Among 8 niobium-doped crystals, one with a gap between filled and empty levels of 0.8 eV is sought. The tolerance is 0.1 eV. Calculations use HSE06 in the unnamed plane-wave code and cover one candidate per run.

Earlier calculations give the distance to the site's neighbours for every candidate. The table lists them.

```
candidate  crystal structure                      defect  mean distance to neighbours (Å)
Ba2SnO4               I4/mmm  Nb-doped, cell of 35 atoms                            2.061
ZnGeAs2                I-42d  Nb-doped, cell of 40 atoms                            2.502
GeTe                     R3m  Nb-doped, cell of 54 atoms                            2.944
SiO2                  P3_221  Nb-doped, cell of 27 atoms                            1.904
Cu2ZnSnS4              I-42m  Nb-doped, cell of 32 atoms                            2.356
YTaO4                   C2/c  Nb-doped, cell of 24 atoms                            1.885
SiC                   P6_3mc  Nb-doped, cell of 32 atoms                            2.041
TaAs                  I4_1md  Nb-doped, cell of 36 atoms                            2.607
```

Among niobium-doped crystals, a larger distance to the site's neighbours mostly goes with a smaller gap between filled and empty levels. Earlier results show this. The search uses it as a guide.

Run 1: Nb-doped SiO2. Result: 2.8 eV. The value lies above the target. So the next candidate should have a larger distance to the site's neighbours. Nb-doped Cu2ZnSnS4 is chosen, at 2.356 Å. Its result is 0.8 eV. This crystal matches the target of 0.8 eV. The search is complete after two runs.